From a set of 11 crystals that contain lead, a crystal with a formation energy of -0.4545 eV/atom (tolerance 0.1000 eV/atom) is sought. The calculations are carried out with r2SCAN in VASP, for one candidate at a time. The values of the mean atomic mass, known beforehand for all candidates, are given in the table below.

\begin{tabular}{lrr}
\hline
candidate & structure & mean atomic mass (u) \\
\hline
Pb4Bi2PN & Amm2 & 161 \\
Mg2SnPbS4 & Cmmm & 63 \\
Pb6SeS5 & C2/m & 124 \\
TlPbBr3 & Pnma & 130 \\
PbF2 & P4\_12\_12 & 82 \\
ScNbPb2O6 & P4/mmm & 65 \\
CdSn2Pb3Te6 & Cmmm & 145 \\
SiPb3 & P-6m2 & 162 \\
LaAlPb & I4\_1md & 124 \\
Y2Pd2Pb & P4/mbm & 120 \\
CdPb2S3 & Immm & 104 \\
\hline
\end{tabular}

Earlier results for crystals that contain lead show that those with a higher mean atomic mass mostly have a higher formation energy. This trend guides the choice of the next candidate. The initial calculation, for Pb6SeS5, returns -0.6742 eV/atom. Too low. The search turns to TlPbBr3, whose mean atomic mass of 130 u is higher, and finds -1.1613 eV/atom. For TlPbBr3 the value moved in the wrong direction. This indicates that the mean atomic mass does not fully determine the result, and the search goes on. With the value too low, Pb4Bi2PN is chosen next for its higher mean atomic mass of 161 u. The calculation returns 0.2725 eV/atom. The straight line defined by the last two results meets the target at a mean atomic mass of approximately 145 u. The next calculation is therefore for CdSn2Pb3Te6, whose mean atomic mass of 145 u is the closest available, and it gives -0.3994 eV/atom. This lies within the tolerance around the target of -0.4545 eV/atom, so this crystal is the one sought. The search required four runs.